Using r2SCAN in VASP, we work through 15 crystals that contain lanthanum, one at a time, in search of a degree of spin polarisation near the Fermi level of 100.9 % within 4.0 %. The calculations start from crystal structures relaxed with PBEsol.

Each candidate comes with a known mean atomic mass, collected in the table below.

```
candidate                  mean atomic mass (u)
LaTiAl2O6 (P-3m1)                            34
LaLuFe2O6 (R32)                              52
LaGdRu4Si4 (Cmmm)                            81
LaCoAuGe2 (I-4m2)                           108
La2NiO4 (I4/mmm)                             57
LaCoO3 (Imma)                                49
LaNi5 (P6/mmm)                               72
La2ScFeSe6 (Fm-3m)                           85
LaMnAg2 (P4/mmm)                            102
La2FeO4 (I4/mmm)                             57
LaVSO2 (P4/mmm)                              51
LaFe2RuO6 (R3)                               45
La2AlNiO6 (P4/mmm)                           46
La2GaRuO6 (P4/mmm)                           54
LaFeS3 (cubic perovskite)                    58
```

Earlier results establish a rule that holds for crystals that contain lanthanum: as the mean atomic mass rises, the degree of spin polarisation near the Fermi level mostly falls. This rule steers the search. The search starts at La2AlNiO6, whose degree of spin polarisation near the Fermi level is 9.9 %. Since the result is too low, the next candidate has a lower mean atomic mass. We choose LaTiAl2O6 (34 u) and obtain 100.0 %. The result matches the target within the tolerance, which identifies this crystal as the one sought.